This section follows a search for the thickness of a film with (110) faces that brings the band gap of InAs (zinc blende) to 0.57 eV, with a tolerance of 0.05 eV, based on PBE+D3(BJ) runs in VASP 6.6.1. Before these calculations, all structures were relaxed with PBEsol. Runs are available at 4.3, 8.6, 12.9 and 17.2 Å and at no other settings, which means the setting in question can only be one of these.

The search begins at 8.6 Å, where the result is 0.88 eV. This is too high, and since one run alone does not show which way to go, a second run is made at 4.3 Å, giving 1.53 eV.

That step led in the wrong direction, and a run on the opposite side, at 12.9 Å, yields 0.60 eV. This satisfies the tolerance, and the search is complete.

For reference, the runs discussed so far are listed below in chronological order.

```
thickness (Å)  band gap (eV)
8.6                     0.88
4.3                     1.53
12.9                    0.60
```